**A crystal with a set density among crystals of two elements**

The aim is to find, among 9 crystals of two elements, one with a density of 4.05 g/cm³, within 0.20 g/cm³. Candidates are calculated one by one with r2SCAN in the unnamed plane-wave code. The candidates and their known mean atomic masses:

| candidate | structure | mean atomic mass (u) |
|---|---|---|
| Ag2O3 | Fdd2 | 52.7 |
| NiCu | R-3m | 61.1 |
| TiW3 | P4/mmm | 149.8 |
| AlN | P6_3/mmc | 20.5 |
| ZrO | P-62m | 53.6 |
| Si3P4 | Fd-3m | 29.7 |
| Lu2O3 | R3m | 79.6 |
| ZrS2 | Pa-3 | 51.8 |
| In2Ni | CdI2 type | 96.1 |

Among crystals of two elements, earlier results link a higher mean atomic mass to a higher density in most cases. The search uses this.

Candidate one is Lu2O3, at 9.32 g/cm³.

Above the target. Next is AlN, whose mean atomic mass is lower at 20.5 u, giving 3.51 g/cm³.

A linear estimate gives a mean atomic mass of about 26.0 u for the target. Among those left, Si3P4 with 29.7 u is closest, and its value is 2.89 g/cm³.

The result for Si3P4 moved away from the target, against the rule of thumb, so the mean atomic mass is not all that counts. The search goes on. A higher mean atomic mass should raise the result, so ZrS2 (51.8 u) follows and gives 4.05 g/cm³.

With this result, the crystal sought is found after four runs.